Among 12 films that contain sulfur, one is sought whose minimum direct gap is 1.4 eV, within 0.1 eV. Each candidate is calculated in turn, using PBE in GPAW.

For each candidate, the mean nearest-neighbour distance is already known from earlier calculations. The following table gives these values.

```
candidate          crystal structure                     film  mean nearest-neighbour distance (Å)
ZnHgSeS(11-20)                   R3m                    6.2 Å                                2.390
Cd7Te2S5(110)                      –  15 Å, Te at the surface                                2.562
Cd2HgSeS2(11-20)                P3m1                    6.4 Å                                2.534
Be2Cd2TeS3(11-20)               P3m1                    5.9 Å                                2.271
Pb3SeS2(11-20)                 P-3m1                    4.3 Å                                2.746
CdHgTeS(11-20)                   R3m                    6.7 Å                                2.611
Sn2PbS3(10-10)                 P-3m1                   14.5 Å                                2.700
LiGaS2(110)                    I-42d                    4.0 Å                                2.356
NaYS2(11-20)                    R-3m                    6.0 Å                                2.688
MgZn2SeS2(100)                 I-4m2                    6.0 Å                                2.361
Sn2SeS(11-20)                   R-3m                    8.4 Å                                2.694
CdZnS2(11-20)                    R3m                    8.0 Å                                2.359
```

Earlier results for films that contain sulfur show that those with a larger mean nearest-neighbour distance mostly have a smaller minimum direct gap. This guides the choice.

1. Be2Cd2TeS3(11-20) is the first candidate. Its minimum direct gap is 1.9 eV.
2. This is too high. So the next candidate should have a larger mean nearest-neighbour distance. It is ZnHgSeS(11-20), with a mean nearest-neighbour distance of 2.390 Å. It gives 1.3 eV.

This crystal fits. Two runs were made in all.